At which share of Ir replaced by Ag does the volume per atom of Mn3IrN (Pm-3m) reach 12.223 Å³, within 0.050 Å³? Calculations with SevenNet-l3i5 in SevenNet answer this. Runs can only be done at 0, 33.3, 66.7 and 100 %.

The first setting is 0 %, and it gives 11.882 Å³. The first run used a setting at one end of the range, and its result was too low. Only settings on one side of it remain. The next run uses 66.7 % and gives 12.211 Å³. This is within the tolerance, and the search ends after two runs.